### A target minimum direct gap among crystals of space group C2

The target is a minimum direct gap of 6.01 eV, with a tolerance of 0.20 eV. There are 13 crystals of space group C2 to choose from. Each minimum direct gap comes from an HSE06 calculation in VASP. Geometries were taken from a PBE relaxation done beforehand. The mean atomic mass is already known for each candidate. It is listed below.

```
candidate,mean atomic mass (u)
TiSi3O8,22
GeCO4,25
Cs2BiSbO4,83
In2AsP,84
In2Cu2Se3S,78
HfSi3O8,33
BiSbS3,85
TiSi2O6,22
Al2Cu2Se3S,56
Ga2Cu2Se3S,67
Si2SnO6,30
HfTi2O6,41
Zr2GeO6,39
```

Earlier results for crystals of space group C2 show a trend. Those with a higher mean atomic mass mostly have a smaller minimum direct gap. This trend guides the choice of candidates.

Candidate one is HfTi2O6. Its calculated minimum direct gap is 5.38 eV. This lies below the target. Next is HfSi3O8, whose mean atomic mass is lower, at 33 u. Its result is 6.78 eV. By a straight line through the last two results, the target lies near a mean atomic mass of 37 u. The next candidate is Zr2GeO6, with 39 u. It gives 6.20 eV. The result is within the tolerance of the target. This crystal is the answer, found after three runs.